Which of 14 crystals that contain indium has a band gap of 0.695 eV, within 0.060 eV? You calculate the band gap for one candidate at a time with PBEsol+SOC in GPAW. You start from structures that were already relaxed with PBEsol.

The mean atomic mass is known for all candidates and appears in the following table.

| candidate | structure | mean atomic mass (u) |
|---|---|---|
| GaIn2Sb3 | P3m1 | 110.77 |
| InBN2 | P3m1 | 38.41 |
| Al2InSb3 | P3m1 | 89.01 |
| AlInP2 | P-4m2 | 50.94 |
| AlGa2InAs3P | Pm | 67.12 |
| Sc2AlInN4 | I-4m2 | 35.97 |
| Al2InSb3 | Imm2 | 89.01 |
| Al2InP3 | Imm2 | 43.62 |
| Ga3InAs3P | Pm | 72.47 |
| Sc2AlInN4 | I4/mmm | 35.97 |
| GaInSbP | P3m1 | 84.32 |
| InN | rock salt | 64.41 |
| ScTaIn2As2 | F222 | 100.90 |
| InBPN | P3m1 | 42.65 |

Earlier results for crystals that contain indium show that a higher mean atomic mass mostly goes with a smaller band gap. We use this to choose the next candidate. First you compute AlInP2 and get 1.436 eV. The result lies above the target. You move to a higher mean atomic mass and pick GaInSbP (84.32 u), which yields 0.000 eV. Joining the last two results by a straight line, you expect the target at a mean atomic mass of about 68.16 u. You pick AlGa2InAs3P, at 67.12 u, and get 0.655 eV. AlGa2InAs3P meets the target with 0.655 eV, after three runs.